Calculations with SevenNet-l3i5+D3(BJ) in SevenNet were used to determine the strain along [0001] under uniaxial stress at which LaBiO3 (R3c) attains a mean nearest-neighbour distance of 2.3197 Å, within 0.0008 Å. Only the settings -1, 0, +1 and +2 % are accessible in the present set of runs.

Our initial setting of 0 % gives 2.3140 Å.

At this stage the result was too low. It is known that stretching a crystal usually moves its atoms apart, so +1 % was chosen next, giving 2.3193 Å.

The result agrees with the target of 2.3197 Å within the tolerance, so the search stopped here.